Sought is the strain along [100] under uniaxial stress at which W3MoS8 (Imm2) has a band gap of 1.656 eV (within 0.010 eV). Calculations with GFN1-xTB in tblite are used for this. No settings other than -4.5, -3, -1.5 and 0 % are accessible for the runs.

At 0 %, a value of 1.421 eV is found in the first run. Too low a value was returned by the first run, made at an extreme setting. This left settings on a single side, of which -3 % was taken next. It gave 1.631 eV.

The last step went the right way but not far enough, so -4.5 % is tried next. It gives 1.660 eV. Since the tolerance is satisfied, the search stops at this point, after three runs.